Tuning the band gap of RbCl (rock salt) by thickness of a film with (001) faces

The aim was to find the thickness of a film with (001) faces at which RbCl (rock salt) has a band gap of 5.255 eV, to within 0.010 eV, using vdW-DF-cx calculations in SIESTA 5.4.2. We took structures that had already been relaxed with PBEsol. The available runs are restricted to 6.5, 9.8, 13.1 and 16.3 Å, and intermediate settings were not computed.

At 13.1 Å, the starting point, the result is 5.287 eV. As the result is too high and the direction is not yet known, a second run at 6.5 Å followed, giving 5.455 eV. The value moved away from the target, and the next run was therefore at 16.3 Å, on the opposite side. It gives 5.252 eV. This lies within the tolerance around the target of 5.255 eV, so the search ends after three runs.